Search among crystals that contain lanthanum for a given shear modulus

Among 13 crystals that contain lanthanum, the search looks for a shear modulus of 67.2 GPa, within 2.0 GPa. Each candidate is calculated in turn with PBEsol in the unnamed plane-wave code. For each candidate, the formation energy from earlier calculations is as follows.

```json
[
  {"candidate": "La2CdCu (P4/mmm)", "formation energy (eV/atom)": -0.193},
  {"candidate": "Sr3Ca4La (Im-3m)", "formation energy (eV/atom)": 0.072},
  {"candidate": "LaLuZr2O7 (Imma)", "formation energy (eV/atom)": -3.512},
  {"candidate": "LaMgBN (P4/nmm)", "formation energy (eV/atom)": -0.711},
  {"candidate": "LaSc2S4I (P4/mmm)", "formation energy (eV/atom)": -1.828},
  {"candidate": "CaLa2SiO6 (R-3)", "formation energy (eV/atom)": -3.237},
  {"candidate": "LaCdGe (P6_3mc)", "formation energy (eV/atom)": -0.581},
  {"candidate": "LaBiO4 (C2/c)", "formation energy (eV/atom)": -2.035},
  {"candidate": "LaYTa2O8 (C2)", "formation energy (eV/atom)": -3.304},
  {"candidate": "LaH2F (P6/mmm)", "formation energy (eV/atom)": -1.647},
  {"candidate": "CaLa2Se4 (I-42d)", "formation energy (eV/atom)": -2.053},
  {"candidate": "Cs3LaLu2S6 (C2/m)", "formation energy (eV/atom)": -1.870},
  {"candidate": "LaPd5 (P6/mmm)", "formation energy (eV/atom)": -0.547}
]
```

The choice is guided by earlier results for crystals that contain lanthanum: where the formation energy is higher, the shear modulus is mostly lower.

First: LaPd5, with a shear modulus of 54.2 GPa. Below the target. A lower formation energy is tried with LaH2F (-1.647 eV/atom), which gives 22.5 GPa. LaH2F goes the wrong way despite its formation energy. Other factors count too, and the search continues. To bring the value up, LaYTa2O8 follows, whose formation energy of -3.304 eV/atom is lower. Result: 68.5 GPa. The result for LaYTa2O8, 68.5 GPa, is within tolerance. In all, three runs.